Search over biaxial strain in the (0001) plane for a given mean nearest-neighbour distance in Si3Ge (P3m1)

The aim is to find the biaxial strain in the (0001) plane at which the mean nearest-neighbour distance of Si3Ge (P3m1) comes to 2.3852 Å, within 0.0020 Å, using PBEsol calculations in GPAW 26.7.0. Calculations can be carried out only at the following settings: -1.6, -0.8, 0, +0.8 and +1.6 %.

Starting at 0 %, the result is 2.3707 Å. Physically, stretching a crystal usually moves its atoms apart. The value so far being too low, the next run uses +0.8 % and produces 2.3786 Å. Using a straight line through the last two runs, the estimate is about +1.47 %. The nearest setting, +1.6 %, yields 2.3864 Å. This is within the tolerance of the target, and the search ends.